**Tuning the band gap of AlN (wurtzite) through the strain along [11-20] under uniaxial stress**

Our aim is to find the strain along [11-20] under uniaxial stress at which AlN (wurtzite) has a band gap of 4.00 eV, within 0.01 eV. To this end we carry out a series of PBEsol calculations in FLEUR. Here the choice is limited: a run can be performed at -1.5, -0.75, 0, +0.75 and +1.5 %, and at no other setting.

The first run, at 0 %, gives 4.11 eV. Since the result is too high and one point does not reveal the direction, we try −1.5 % next and obtain 4.21 eV. If we draw a straight line through the last two results, it meets the target at roughly +1.65 %. We therefore run at +1.5 %, the closest setting available, and obtain 4.00 eV. That falls within the tolerance, so no further runs are needed, and the search is complete after three runs.